### Tuning the minimum direct gap of Ga2O3 (R-3c) by thickness of a film with (0001) faces

This search looks for the thickness of a film with (0001) faces at which Ga2O3 (R-3c) has a minimum direct gap of 2.818 eV, within 0.008 eV. Each run uses PBEsol in VASP. Runs are available only at 6.7, 9, 11.2 and 13.4 Å.

Starting at 6.7 Å, the calculation gives 3.172 eV. The starting setting was the most extreme one available. Its value exceeded the target. Settings on the far side do not exist, so the search moved the other way. With 11.2 Å, the value is 2.832 eV.

The result is closer but not yet there. A run further on, at 13.4 Å, gives 2.813 eV. The target of 2.818 eV is reached within the tolerance. The search ends here after three runs.